Here the biaxial strain in the (110) plane is varied until the calculated density of HgAl2Se4 (I-4) lies within 0.02 g/cm³ of 5.45 g/cm³. All runs use PBEsol in SIESTA 5.4.2. No runs can be made between the listed settings, which are -3, -1.5, 0, +1.5 and +3 %.

The search begins at 0 %, where the calculation gives 5.24 g/cm³.

The latest result is too low. The next setting is taken from the side indicated by the fact that stretching a crystal usually lowers its density, so the search proceeds to -3 %, where the value is 5.44 g/cm³. Since the result falls inside the tolerance, the search is complete after two runs.